Among 12 crystals that contain bismuth, one is sought whose maximum zone-centre phonon frequency without LO shift equals 685 cm⁻¹ to within 20 cm⁻¹. Calculations with MACE-MPA-0 in MACE are made for a single candidate at a time. Earlier calculations give the following values of mean nearest-neighbour distance for the candidates.

```json
[
  {"candidate": "MnCdBi2", "structure": "P4/nmm", "mean nearest-neighbour distance (Å)": 3.06},
  {"candidate": "Al2In3BiAs4", "structure": "R3m", "mean nearest-neighbour distance (Å)": 2.60},
  {"candidate": "NaRu2BiO6", "structure": "P4mm", "mean nearest-neighbour distance (Å)": 2.08},
  {"candidate": "LiTbBi", "structure": "half-Heusler", "mean nearest-neighbour distance (Å)": 2.88},
  {"candidate": "GdBi2ClO4", "structure": "P4/mmm", "mean nearest-neighbour distance (Å)": 2.43},
  {"candidate": "TaPb2BiO6", "structure": "Fm-3m", "mean nearest-neighbour distance (Å)": 2.23},
  {"candidate": "Ba3La2Bi3", "structure": "P-4m2", "mean nearest-neighbour distance (Å)": 3.51},
  {"candidate": "BaSrBi4O12", "structure": "P2/m", "mean nearest-neighbour distance (Å)": 2.21},
  {"candidate": "AgAuBi8", "structure": "C222", "mean nearest-neighbour distance (Å)": 3.02},
  {"candidate": "LaRu2BiO6", "structure": "R32", "mean nearest-neighbour distance (Å)": 2.13},
  {"candidate": "GaBiO3", "structure": "R-3c", "mean nearest-neighbour distance (Å)": 2.08},
  {"candidate": "LuBi2N3", "structure": "Immm", "mean nearest-neighbour distance (Å)": 2.41}
]
```

In earlier work on crystals that contain bismuth, those with a larger mean nearest-neighbour distance were mostly found to have a lower maximum zone-centre phonon frequency without LO shift. Candidates are picked with this in mind. LiTbBi is taken first, and its maximum zone-centre phonon frequency without LO shift is 365 cm⁻¹. With the value below the target, a candidate with a smaller mean nearest-neighbour distance is needed, and BaSrBi4O12 (2.21 Å) gives 580 cm⁻¹. This is too low, so a crystal with a smaller mean nearest-neighbour distance comes next: NaRu2BiO6, whose mean nearest-neighbour distance is 2.08 Å. It gives 692 cm⁻¹. This is the crystal that was sought, and the search ends here.